## Finding the strain along [1-100] under uniaxial stress that gives Ga4AsN3 (P3m1) a chosen density

Using PET-MAD-S 1.6 in UPET 0.3.1, I searched for the strain along [1-100] under uniaxial stress at which Ga4AsN3 (P3m1) has a density of 6.057 g/cm³, within 0.008 g/cm³. My runs can be set up at -3, -1.5, 0, +1.5 and +3 % and nowhere else.

At 0 %, the first run gives 6.004 g/cm³. The current value is too low. From physics, stretching a crystal usually lowers its density. The next setting is therefore -3 %, and there the value is 6.081 g/cm³. A straight line through the last two runs reaches the target at about -2.1 %. The nearest setting available is -1.5 %, which gives 6.040 g/cm³. Neither -3 % nor -1.5 % gives a result within the tolerance, although 6.057 g/cm³ lies between the two, and no setting lies between them. I report -1.5 % as the closest, at 6.040 g/cm³. A straight line through both results meets 6.057 g/cm³ at about -2.1 %.